Among 8 crystals of three elements, the aim was to find one whose elastic constant C33 is 558.69 GPa, give or take 7.00 GPa. Each candidate was calculated in turn with PET-OMat-S, using UPET. The table below gives the mean nearest-neighbour distance for each candidate, taken from earlier calculations.

\begin{tabular}{lrr}
\hline
candidate & structure & mean nearest-neighbour distance (Å) \\
\hline
NbCu3Se4 & I-42m & 2.43 \\
Al6CuPt & P-6m2 & 2.53 \\
CoRhAs & P-62m & 2.42 \\
Mn4FeCo3 & P4/mmm & 2.45 \\
TlIr2Si2 & P-3m1 & 2.42 \\
TaW2N3 & P-6m2 & 2.20 \\
ZnSnTe2 & R-3m & 2.99 \\
CoPtSi4 & P4/mmm & 2.36 \\
\hline
\end{tabular}

Among crystals of three elements, a larger mean nearest-neighbour distance usually goes with a lower elastic constant C33, at least in earlier results. That steered which candidates I picked. The search began with Al6CuPt, giving 163.72 GPa. With the result too low, I turned to CoPtSi4, which has a smaller mean nearest-neighbour distance (2.36 Å), and obtained 203.64 GPa. Being below the target, this pointed towards a smaller mean nearest-neighbour distance, so I took TaW2N3 next, with a mean nearest-neighbour distance of 2.20 Å, and got 562.29 GPa. This crystal fits the target, so no further candidates needed checking.